### AlNi (CsCl type): solving for the pressure at a wanted Young's modulus

The aim is the pressure at which AlNi (CsCl type) has a Young's modulus of 216 GPa (tolerance 1 GPa). Runs were done with PBEsol in VASP. The setting can only take the values 0, 2.5, 5 and 7.5 GPa.

At 0 GPa the result is 206 GPa.
Too low at the extreme setting means the remaining settings are all on one side. The next run uses 5 GPa and returns 226 GPa.
From a linear estimate the target lies at about 2.5 GPa, so next is 2.5 GPa, the closest available. It gives 216 GPa.
That is close enough to 216 GPa to be within the tolerance, so no further runs are needed.